Aim: find the shear strain between [001] and [110] at which BaTiO3 (cubic perovskite) has a mean nearest-neighbour distance of 2.162 Å (tolerance 0.001 Å). Method: PET-MAD-S 1.6, run in UPET 0.3.1. Possible settings for the runs: 0, +1.5, +3 and +4.5 % only.

First run at +1.5 %: 2.159 Å. Result below target, direction not yet known. A further run at +4.5 % gives 2.154 Å.

A straight line through the last two runs reaches the target at about -0.3 %. Nearest available setting is 0 %, which gives 2.162 Å. This is close enough to 2.162 Å, so the search ends here, after three runs.